This search goes through 9 crystals that contain nickel to find one with a Debye temperature of 276.08 K within 9.00 K. Candidates are calculated one by one using PBE in VASP. The table below lists the mean atomic mass of each candidate, which is already known.

```
candidate           mean atomic mass (u)
AlNiCu (Imm2)                         50
Ni3PbC (Pm-3m)                        79
NiIr3 (Cu3Au type)                   159
NiO (R-3m)                            37
ZnNi3C (Pm-3m)                        51
Al2NiRh (P4/mmm)                      54
NbNi3 (Cu3Au type)                    67
TiNi3 (Cu3Au type)                    56
GaNi3 (Cu3Au type)                    61
```

Among crystals that contain nickel, a higher mean atomic mass mostly goes with a lower Debye temperature, according to earlier results. That helps us decide which candidate to try.

We start with ZnNi3C, which gives 420.63 K.

That is too high, so we move to a crystal with a higher mean atomic mass: Ni3PbC, at 79 u. It gives 280.16 K.

With this result, the crystal we were after has been found.